Calculations with rev-vdW-DF2 in Quantum ESPRESSO are used to determine the number of layers at which GeSe (Pnma) reaches a mean nearest-neighbour distance of 2.5511 Å, allowing a deviation of 0.0020 Å. Calculations are available only at 1, 2, 3 and 4 layers, so the answer can be given only in terms of these settings.

The first setting tried is 4 layers, which gives 2.5696 Å.

With the first run at one end of the range producing a value that was too high, only settings lying on one side were left to examine. Of these, 2 layers came next, and the result was 2.5523 Å. This falls within the tolerance around the target of 2.5511 Å, so the search closes after two runs.